The target is a maximum zone-centre vibration frequency of 245.3 cm⁻¹ for Bi2Sb2Te5Se (single layer), with a tolerance of 5.0 cm⁻¹. The setting varied is share of Te replaced by S, and each point is calculated with PET-OMAD-S in UPET. No settings other than 0, 20, 60, 80 and 100 % can be run.

A first calculation at 0 % returns 177.6 cm⁻¹. Too low a value from the first run, made at the outermost setting, leaves one side to search. Running 60 % next yields 247.0 cm⁻¹. The tolerance is met, and the search concludes. Exactly 245.3 cm⁻¹ would lie at about 58.5 %, interpolated between the runs.